Lattice parameter b of Si3GeSnC3 (Cm) as a function of share of Si replaced by Pb

For Si3GeSnC3 (Cm), the share of Si replaced by Pb is sought at which the lattice parameter b equals 7.04 Å to within 0.07 Å. The runs are done with PET-OMAD-S in UPET. The available settings are limited to 0, 33.3, 66.7 and 100 %.

The first run, at 66.7 %, gives 7.49 Å. Too high, but the direction is not yet known, so the next run is at 0 %. It gives 6.84 Å. A linear estimate from the last two results puts the target near 21 %. The closest setting is 33.3 %, which gives 7.19 Å. Settings 0 % and 33.3 % are next to each other and their results enclose the target of 7.04 Å. Neither is close enough. The closer of the two is 33.3 %, at 7.19 Å. On a straight line between them, the target lies near 19 %.